## Fermi velocity of TiNbGa2 (Pmmm) and the biaxial strain in the (001) plane required for a given value

Calculations with SCAN in VASP are carried out at several values of the biaxial strain in the (001) plane until the Fermi velocity of TiNbGa2 (Pmmm) lies within 0.02 ×10⁵ m/s of 5.40 ×10⁵ m/s. The settings open to calculation are restricted to -2.25, -1.5, -0.75 and 0 %.

A first run at 0 % gives 5.17 ×10⁵ m/s.

The search began at the end of the range. That first value was too low. So the remaining settings all lie on one side. Next comes -1.5 %, which gives 5.40 ×10⁵ m/s. The result meets the target within the tolerance, and the search stops here, after two runs.